The question is which of 15 crystals that contain germanium has a volume per atom of 15.5 Å³, to within 1.0 Å³. The volume per atom is calculated for one candidate at a time with PBEsol in VASP 6.6.1. For guidance, the known mean atomic mass of each candidate:

\begin{tabular}{lrr}
\hline
candidate & structure & mean atomic mass (u) \\
\hline
Ge5Te2Se2S & Cm & 81 \\
GaGeSn2 & Cm & 95 \\
Hf3Fe3GePb2 & P-6 & 132 \\
HfTi2TaSi4Ge4 & C222 & 72 \\
ZnGeO3 & R32 & 37 \\
CaPd2Ge2 & I4/mmm & 80 \\
NiPdSiGe & Pmm2 & 66 \\
LaRu3Ge2 & P6/mmm & 98 \\
SiGe3O8 & Pmmm & 31 \\
Si2GeSnSe8 & P2 & 73 \\
Ba3GeTe4 & Pm-3m & 124 \\
BeGeP2 & P3m1 & 36 \\
ZnTlGe & P6\_3mc & 114 \\
HfGe3O8 & Cm & 44 \\
CdGePbTe4 & I-4 & 129 \\
\hline
\end{tabular}

Previous results suggest that, for crystals that contain germanium, the volume per atom is mostly larger where the mean atomic mass is higher. Candidates are picked with this in mind.

First up is ZnGeO3, which gives 9.9 Å³. Too low. Moving to a higher mean atomic mass, we try NiPdSiGe (66 u), which gives 13.4 Å³. The last two results, joined by a straight line, point to a mean atomic mass of about 83 u. Running Ge5Te2Se2S (81 u), the nearest remaining, gives 23.1 Å³. On a straight line through the last two results, the target would lie at a mean atomic mass of roughly 69 u. Among the remaining candidates HfTi2TaSi4Ge4 comes closest, with 72 u. It gives 15.2 Å³. That is the one. Four runs in all.